# Matching a target minimum direct gap within a set of crystals that contain indium

Among 10 crystals that contain indium, we look for one with a minimum direct gap of 2.1 eV, within 0.1 eV, calculating the minimum direct gap with r2SCAN in VASP for one candidate at a time. We start from the mean atomic mass, known in advance for all candidates:

```
candidate   structure  mean atomic mass (u)
LaAl2InO6         R32                 40.37
Ga4InAs5          I-4                 76.83
In3AsP2         I-4m2                 80.22
YAlInN3          Imm2                 45.45
InTlTe2        I4/mcm                143.60
AlIn3B2N6          Cm                 39.76
YInCd2O5     P6_3/mmc                 56.50
Al3In2B3N8         Pm                 28.44
GaIn3H12         R-3m                 26.64
In6SbAs2P3       P31m                 87.79
```

Among crystals that contain indium, a higher mean atomic mass has mostly gone together with a smaller minimum direct gap in earlier results. This trend guides which candidate we try next. First in line is LaAl2InO6. Its minimum direct gap is 2.6 eV. The result exceeds the target, which points to a higher mean atomic mass. We therefore take YInCd2O5 (56.50 u) and obtain 1.4 eV. Following a straight line through the previous two results, the target lies at a mean atomic mass of about 47.09 u. We therefore take YAlInN3, whose mean atomic mass of 45.45 u is closest among the rest, and obtain 1.9 eV. In short, the search comes up empty. Judging by the results so far and the rule we followed, the wanted crystal should have a mean atomic mass between 40.37 u and 45.45 u, but the candidates not yet computed all lie outside this range. The closest value we obtained was 1.9 eV, for YAlInN3.